Target: a mean nearest-neighbour distance of 1.69 Å (within 0.05 Å) among 12 crystals of space group Fm-3m. Candidates are calculated one at a time with PET-MAD-S 1.6 using UPET 0.3.1.

Each candidate with its known mean atomic mass:

| candidate | mean atomic mass (u) |
|---|---|
| Cs2NaBiI6 | 125.92 |
| Ba2LaNbO6 | 60.25 |
| Na2ScAgF6 | 31.28 |
| NaPF6 | 20.99 |
| Li6MgI8 | 72.08 |
| Ba6In2NF | 108.66 |
| Cs2SnF6 | 55.39 |
| Cs2NaSbCl6 | 62.33 |
| Cs2RbYF6 | 55.42 |
| NaAsF6 | 26.49 |
| CaMoPb2O6 | 64.64 |
| Ba2ZrTiO6 | 50.97 |

Within crystals of space group Fm-3m, earlier data link a higher mean atomic mass with a larger mean nearest-neighbour distance in most cases. This guides the choice, and the rule is not applied beyond crystals of space group Fm-3m.

The search begins with Ba2LaNbO6, whose mean nearest-neighbour distance comes out at 2.24 Å. The result exceeds the target. Next is NaAsF6, whose mean atomic mass is lower at 26.49 u, and it gives 1.80 Å. This is too high, so a crystal with a lower mean atomic mass is next: NaPF6, with 20.99 u. It gives 1.70 Å. The search stops here, since this crystal meets the target. Total: three runs.